Finding the biaxial strain in the (010) plane at which the minimum direct gap of SnPb2Te2Se (Imm2) is 0.44 eV, within 0.01 eV, took several r2SCAN calculations in VASP, which I describe below. The settings open to us are -1.6, -0.8, 0, +0.8 and +1.6 %, and no other values can be run.

The first setting was +1.6 %, with a result of 0.53 eV. Since the starting run sat at the extreme end of the range and its result was already too high, the search could only move the other way. I tried 0 % next and got 0.44 eV. Since this lies within the tolerance, the search was complete after two runs.